**Finding the share of In replaced by Ga that gives InSb (zinc blende) a chosen lattice parameter a**

Suppose we want the lattice parameter a of InSb (zinc blende) to be 6.43 Å, within 0.02 Å. At which share of In replaced by Ga does this happen? We find out through calculations with PBE, run in VASP 6.6.1. Only 0, 25, 50, 75 and 100 % are available as settings for the runs, and any answer must be chosen from among them.

We begin with a first run at 75 %, which gives 6.32 Å.

The value is below the target. Since one run does not show the direction, we try 50 % next and get 6.43 Å.

This is close enough to 6.43 Å to count as a match, so no further runs are needed. In total we made two runs.